# Dependence of the band gap of AlN (wurtzite) on share of Al replaced by In

At which share of Al replaced by In does AlN (wurtzite) attain a band gap of 3.0 eV, within 0.2 eV? The question was addressed by a series of RPBE calculations in SIESTA. Prior to these calculations, the structures had been relaxed using PBEsol. Of all conceivable settings, runs are possible only at 0, 25, 50 and 75 %.

An initial calculation at 0 % resulted in 4.4 eV. The first run was made at the extreme end of the available settings, and its result was too high. Only settings on one side therefore remain, and 50 % was taken next. It gave 1.6 eV.

A straight line through the last two runs reaches the target at about 25 %. The nearest available setting, 25 %, gave 2.9 eV. With this result inside the tolerance, the search was concluded after three runs.

The following table collects every run described in this section, ordered as they were made.

| share replaced (%) | band gap (eV) |
|---|---|
| 0 | 4.4 |
| 50 | 1.6 |
| 25 | 2.9 |